### Target effective electron mass: candidates among crystals of space group Pm

The task is to find an effective electron mass of 0.489 mₑ, within 0.020 mₑ, among 8 crystals of space group Pm. Candidates are calculated one at a time using MS2 in VASP. The crystal structures had been relaxed with PBEsol before these calculations. Known values of the band gap, from earlier calculations, are as follows:

\begin{tabular}{lr}
\hline
candidate & band gap (eV) \\
\hline
AlGa2BN4 & 2.732 \\
Y2AlBN4 & 0.494 \\
Cs4Pb4Br11Cl & 3.126 \\
HfSi4GeN8 & 3.002 \\
Cs4Pb4BrCl11 & 3.426 \\
Sc2AlBN4 & 0.470 \\
GeSn5N8 & 0.467 \\
Ge5SnN8 & 1.794 \\
\hline
\end{tabular}

Earlier results for crystals of space group Pm show that those with a larger band gap mostly have a larger effective electron mass. This guides the choice of candidates. We begin with Y2AlBN4, which gives 0.518 mₑ. To bring the value down, the next candidate has a smaller band gap. This is GeSn5N8 at 0.467 eV, giving 0.117 mₑ. The value is short of the target, so we pick Sc2AlBN4, whose band gap is larger at 0.470 eV. The calculation gives 0.489 mₑ. Sc2AlBN4 meets the target with 0.489 mₑ, after three runs.